Progress on matching a set formation energy among crystals that contain molybdenum

We set out to find which of 11 crystals that contain molybdenum has a formation energy of -0.515 eV/atom, within 0.050 eV/atom, calculating the formation energy with MACE-MPA-0 in MACE for one candidate at a time.

For each of the candidates, the mean nearest-neighbour distance is available from previous calculations, as shown below.

| candidate | structure | mean nearest-neighbour distance (Å) |
|---|---|---|
| Zr2HfMoC2N2 | Cm | 2.231 |
| TaW2MoP4 | P-6m2 | 2.447 |
| Zr4MoN5 | R-3m | 2.273 |
| Ta3Mo5 | Im-3m | 2.782 |
| Ti4CrMoN6 | C2/m | 2.079 |
| TiMo | R-3m | 2.719 |
| ReMoTe2S2 | Imm2 | 2.513 |
| WMo3N4 | P3m1 | 2.160 |
| TaNbMo2 | P2/m | 2.759 |
| Al2CoPtMo12 | Fm-3 | 2.544 |
| MnZnAl9Mo | P-6m2 | 2.630 |

Since earlier work on crystals that contain molybdenum found that a larger mean nearest-neighbour distance usually accompanies a higher formation energy, the candidates were chosen with this in mind. The first candidate was Al2CoPtMo12, whose formation energy came out as -0.114 eV/atom. With the value above the target, we moved to Zr4MoN5, whose mean nearest-neighbour distance of 2.273 Å is smaller, and found -1.424 eV/atom. Drawing a straight line through the two most recent results points to a mean nearest-neighbour distance of roughly 2.461 Å. Among the candidates left, TaW2MoP4 lies closest, at 2.447 Å, and its calculation returned -0.579 eV/atom. Following a straight line through the previous two results, we looked for a mean nearest-neighbour distance near 2.460 Å. The best match left was ReMoTe2S2, with 2.513 Å, and it gave -0.519 eV/atom. With this result the sought crystal had been found, and no further candidates were examined.